## Screening crystals of space group Pmm2 for a target density

Among 12 crystals of space group Pmm2, a crystal with a density of 3.76 g/cm³, within 0.20 g/cm³, was sought. Candidates were calculated one after another using PET-OMat-S in UPET.

The table below gives the known mean atomic mass of each candidate.

| candidate | mean atomic mass (u) |
|---|---|
| AlGaSbAs | 73 |
| ZnRuB4 | 35 |
| In3CuAg3Sn | 106 |
| Zr2TaVSi4 | 66 |
| BaTi2PbO6 | 54 |
| Zr2HfTiO8 | 45 |
| Sr2Cu2SiGe | 67 |
| Nb4Zn3In6Si3 | 84 |
| ZrTaSiGe | 93 |
| Al5CoNi2Ru | 46 |
| Si3GeC2 | 30 |
| SiGe | 50 |

The choice was guided by earlier results for crystals of space group Pmm2: in most of them, a higher mean atomic mass came with a higher density. The first candidate was Zr2HfTiO8, with a density of 6.67 g/cm³. The result was above the target, so the next candidate had a lower mean atomic mass. This was Si3GeC2 (30 u), which gave 3.74 g/cm³. This crystal was within the tolerance of the target, and the search ended after two runs.